At which biaxial strain in the (110) plane does the maximum atomic spin moment of Fe2Co3Ni3 (P4mm) come to 2.68 μB, within 0.01 μB? Calculations with PBEsol in SIESTA are used to answer this. Runs are possible at 0, +1.5, +3 and +4.5 % only, so the answer has to be one of these settings.

At 0 %, the first run yields 2.64 μB. With the first setting already at the limit of the range and its result too low, every remaining candidate lies on one side. Next in line is +3 %, with a result of 2.70 μB. From a linear estimate through the last two runs, the target lies near +2.0 %, so the next run is at +1.5 %, the closest setting available. It gives 2.67 μB. With this value inside the tolerance, the search stops after three runs.